### Using the biaxial strain in the (001) plane to bring the density of ZnFeAsCl (Cm) to a chosen value

What we set out to find was the biaxial strain in the (001) plane that brought the density of ZnFeAsCl (Cm) to 4.346 g/cm³ within 0.009 g/cm³, using PBE+D3(BJ) calculations in VASP. Only the settings -2.4, -1.2, 0, +1.2 and +2.4 % are admissible for the calculations.

Our first try was at 0 %, which came out at 4.326 g/cm³.

At this point the value was too low. We knew that stretching a crystal usually lowers its density, so we moved to -2.4 %, which gave 4.424 g/cm³.

Between -2.4 % and 0 % the result crossed the target, so -1.2 % came next. That run gave 4.371 g/cm³.

No available setting gave a result within the tolerance of the target. The two neighbours -1.2 % and 0 % straddled 4.346 g/cm³, and 0 % was the closer of them, with 4.326 g/cm³. A straight line through both results crossed the target near -0.5 %.